Progress on matching a set band gap among crystals that contain iron

We set out to find which of 13 crystals that contain iron has a band gap of 3.83 eV, within 0.20 eV, calculating the band gap with HSE06 in VASP for one candidate at a time. All calculations start from structures that had previously been relaxed with PBE. We started from the known mean atomic mass of all candidates, given in the table below.

```
candidate,structure,mean atomic mass (u)
Rb2NaFeF6,Fm-3m,36
FeRuBi2O6,Cm,67
SrMg2FeH8,P-3m1,17
AlGaFe2F10,C2/m,28
LiFeAsO4,Pnma,29
TaAlFe2,Heusler,80
Fe3Bi3S8,R-3m,75
YFeO3,R-3c,39
AlFeBi2O6,R3,60
NbAlFe2,Heusler,58
KFeTe2,C2/c,88
FeSe,NiAs type,67
Cs2NaFeF6,Fm-3m,46
```

Within crystals that contain iron, earlier results show the mean atomic mass and the band gap moving in opposite directions for the most part, with a higher mean atomic mass mostly meaning a smaller band gap, and this informed the order of the search.

The first candidate was FeSe, whose band gap came out as 0.00 eV. With the value below the target, we moved to SrMg2FeH8, whose mean atomic mass of 17 u is lower, and found 3.84 eV. The search therefore stopped with this crystal as the one being looked for.